Take 12 crystals that contain indium. We're looking for a maximum zone-centre phonon frequency without LO shift of 681.15 cm⁻¹, to within 20.00 cm⁻¹. We compute one candidate at a time, with r2SCAN in the unnamed plane-wave code. We already know the bulk modulus of each candidate from earlier calculations. Here they are.

| candidate | bulk modulus (GPa) |
|---|---|
| In4PN3 (P-43m) | 113.24 |
| InCu2Sb (P-6m2) | 88.04 |
| In5Bi2P3 (I-4m2) | 51.81 |
| AlGaInP3 (Cm) | 81.53 |
| Al2InCuO4 (P-6m2) | 176.23 |
| In4Sb3P (P-43m) | 47.64 |
| AlInCu2O4 (P-3m1) | 157.54 |
| Ga3InSb4 (P3m1) | 48.07 |
| Al3Ga2InP6 (P31m) | 85.61 |
| In3AsP2 (Imm2) | 64.63 |
| In2SiGeO7 (Cm) | 149.70 |
| LaScIn2O6 (P-6m2) | 135.78 |

For crystals that contain indium, a higher bulk modulus mostly goes with a higher maximum zone-centre phonon frequency without LO shift. That is what earlier results show. So it guides our choice. Start with In2SiGeO7. It comes out at 1094.76 cm⁻¹. Too high. So next we want a lower bulk modulus. That's In3AsP2, at 64.63 GPa. It gives 326.41 cm⁻¹. A linear estimate from the last two results says: bulk modulus near 103.91 GPa. The nearest candidate left is In4PN3, with 113.24 GPa. Result: 499.94 cm⁻¹. Too low. So next we want a higher bulk modulus. That's LaScIn2O6, at 135.78 GPa. It gives 605.82 cm⁻¹. That was four runs in total. Put the results next to the search rule and we get a window for the bulk modulus, from 135.78 GPa to 149.70 GPa. None of the untried crystals fits in that window. The nearest value we saw was for LaScIn2O6: 605.82 cm⁻¹.